Take 11 crystals that contain tantalum. We're looking for a density of 7.856 g/cm³, to within 0.200 g/cm³. We compute one candidate at a time, with r2SCAN in GPAW. Here's the mean atomic mass of each candidate. That part is known already.

| candidate | mean atomic mass (u) |
|---|---|
| TaNbO4 (Pmmm) | 56.31 |
| Ti4Ta2CN (P-3m1) | 72.42 |
| Ta3V (Cmmm) | 148.45 |
| TaSi (Cmmm) | 104.52 |
| ZrTaWN3 (P3m1) | 83.01 |
| TaWMo2As2P2 (Pm) | 96.06 |
| TaNbAs2 (Cm) | 105.92 |
| Ti3Ta2Cu5 (P3m1) | 82.32 |
| TaNbW2Si6Ge2 (Pm) | 79.61 |
| ZrTa3Si3Ge (Pm) | 98.87 |
| TaAgW3 (Cm) | 168.07 |

Earlier results on crystals that contain tantalum tell us something. Mean atomic masses and densities mostly rise together there. A higher mean atomic mass points to a higher density. That guides the search. We start with ZrTa3Si3Ge. Its density comes out at 10.231 g/cm³. Too high. So next we want a lower mean atomic mass. That's Ti4Ta2CN, at 72.42 u. It gives 8.528 g/cm³. From the last two points, a straight line gives a mean atomic mass of roughly 61.98 u. TaNbO4 is closest among the rest, at 56.31 u. We get 7.974 g/cm³. That is close enough to 7.856 g/cm³. We are done after three runs.